Take 10 crystals of space group C2/c that contain silicon. We're looking for a maximum atomic spin moment of 0.35 μB, to within 0.06 μB. We compute one candidate at a time, with PBE in VASP 6.6.1. Earlier calculations gave the volume per atom for every candidate. The table lists them.

```
candidate   volume per atom (Å³)
Mn5SiP3                    12.76
VMn2Si2P10                 14.76
Sc2Co3Si5                  13.81
CdNiSi2O6                  11.47
VMn2Si12                   14.07
Lu2Co3Si5                  14.38
SrFe2Si9                   16.21
SrNiSi2O6                  11.82
ZnNiSi2O6                  11.22
Y2Co3Si5                   14.83
```

Earlier results on crystals of space group C2/c that contain silicon tell us something. Volumes per atom and maximum atomic spin moments mostly move in opposite directions there. A larger volume per atom points to a smaller maximum atomic spin moment. That guides the search.

Let's begin with VMn2Si2P10. We get 0.89 μB.

Above target. Next is SrFe2Si9, whose volume per atom is larger, at 16.21 Å³. We get 0.00 μB.

Too low. So next we want a smaller volume per atom. That's Y2Co3Si5, at 14.83 Å³. It gives 0.32 μB.

So this is the crystal we were looking for.